## Which pressure gives WMoO6 (P2_1/m) the lattice parameter b I want

To find the pressure at which the lattice parameter b of WMoO6 (P2_1/m) comes to 5.290 Å, give or take 0.004 Å, I did a series of PBE runs in GPAW. I have 0, 4, 8 and 12 GPa to choose from when setting up runs, and nothing in between.

I began with 0 GPa and got 5.311 Å.
The result so far is too high. Since pressure usually shortens the lattice parameters, I moved to 4 GPa, which gives 5.288 Å.
This lies within the tolerance, which ends the search after two runs.